The question was at which strain along [11-20] under uniaxial stress the volume per atom of Zr (hcp) reached 23.392 Å³, within 0.010 Å³. I answered it with calculations using r2SCAN in VASP. The set of settings open to calculation was -1, 0, +1 and +2 %, and nothing else.

At +1 %, the first result was 23.602 Å³.

With the result too high, I used the fact that stretching a crystal usually gives it more volume to pick the side of the next step. 0 % gave 23.503 Å³.

A straight line through the last two runs reached the target at about -1.1 %. The nearest available setting was -1 %, which gave 23.395 Å³.

That matched the target of 23.392 Å³ within the tolerance, so I stopped.